AlGa2As3 (I-4m2): finding the biaxial strain in the (001) plane that gives the wanted maximum zone-centre phonon frequency without LO shift

We look for the biaxial strain in the (001) plane at which the maximum zone-centre phonon frequency without LO shift of AlGa2As3 (I-4m2) reaches 381.5 cm⁻¹, within 2.0 cm⁻¹, and answer this with PBEsol calculations in VASP. At present the workflow accepts just the settings -2.4, -1.2, 0, +1.2 and +2.4 %.

The first run, at 0 %, gives 373.2 cm⁻¹. We are below the target, but one result cannot show the direction. A second run at -2.4 % gives 388.6 cm⁻¹. A straight line through the last two runs reaches the target at about -1.3 %. The nearest available setting is -1.2 %, and it gives 380.9 cm⁻¹. The result matches 381.5 cm⁻¹ within the tolerance, and the search stops after three runs.